I wanted to find the thickness of a film with (100) faces at which ZrCuSiAs (P4/nmm) has a work function of 4.601 eV, give or take 0.006 eV, and used PBE in CP2K to get there. The structures were relaxed beforehand with PBEsol, not with the method used for these values. The only settings I can do runs at are 3.6, 5.5, 7.3 and 9.1 Å.

First I tried 5.5 Å. That gives 4.612 eV. That is too high, and one run doesn't tell me which way to go, so I made a second run at 9.1 Å. It gives 4.553 eV. The target falls between 5.5 Å and 9.1 Å. At 7.3 Å, between them, I get 4.597 eV. This is close enough to 4.601 eV, so no further runs were needed.